Question: which of 16 single layers has an electron affinity of 3.07 eV, within 0.10 eV? The electron affinity is calculated for one candidate at a time with PBE0@PBE in GPAW. The crystal structures were relaxed beforehand with PBEsol. Candidates and their band gap from prior calculations:

```
candidate	band gap (eV)
WMoO4	2.57
AlN	4.81
Sr3SO6	4.81
GaS	4.04
WMoSe4	2.77
GeSb2Te4	1.57
GaN	4.34
PtSnSeS3	2.45
GeP	2.97
Ga7InSe8	3.52
LiClO4	8.83
GaIn5Te6	2.88
YCl3	7.54
WMoS4	3.09
Sb2O3	4.78
PtSnSe2S2	2.16
```

Earlier results for single layers show that a larger band gap mostly goes with a smaller electron affinity. This guides the choice of the next candidate.

For Ga7InSe8, calculated first, the result is 3.19 eV.

The result is too high. The next candidate is GaS, with a larger band gap of 4.04 eV. It gives 3.12 eV.

Search complete after two runs: GaS, with 3.12 eV.